This memo records a search for the biaxial strain in the (001) plane at which NaYAsBr (P4/mmm) has a mean nearest-neighbour distance of 2.775 Å, within 0.004 Å, using PBEsol in VASP. Runs are available only at the following settings: -3, -2, -1 and 0 %.

A first calculation at 0 % returns 2.859 Å.

The current value is too high. Since stretching a crystal usually moves its atoms apart, the next run uses -1 %. It gives 2.831 Å.

By a linear estimate, the target lies at about -3.0 %. Running at the nearest available setting, -3 %, gives 2.774 Å.

This is within tolerance of the target, and the search ends.